The density of Hf2NiCu (Amm2) as a function of the biaxial strain in the (001) plane

For Hf2NiCu (Amm2), the density depends on the biaxial strain in the (001) plane. The aim is a density of 11.968 g/cm³, within 0.008 g/cm³. We calculate it with SevenNet-0 in SevenNet. The choice of setting is limited. A run can be made at -1, -0.5, 0, +0.5 and +1 % only.

At -0.5 %, the starting point, the value is 11.921 g/cm³.

So far the result is too low. It is known that stretching a crystal usually lowers its density. The search therefore moves to -1 %. The value there is 11.965 g/cm³. This is within the tolerance. No further run is needed.